At what share of Ta replaced by V does the volume per atom of TaC (rock salt) come to 10.8 Å³ (within 0.1 Å³)? To find out, we ran BEEF-vdW calculations in VASP. The available settings are 0, 25, 50, 75 and 100 %, and no others can be run.

Our first run is at 50 %, with a result of 10.3 Å³. That is too low, and from one run we cannot tell which way to go, so the second run is at 25 %. It gives 10.8 Å³. That meets the target: at 25 % we get 10.8 Å³, close enough to 10.8 Å³. It took two runs in total.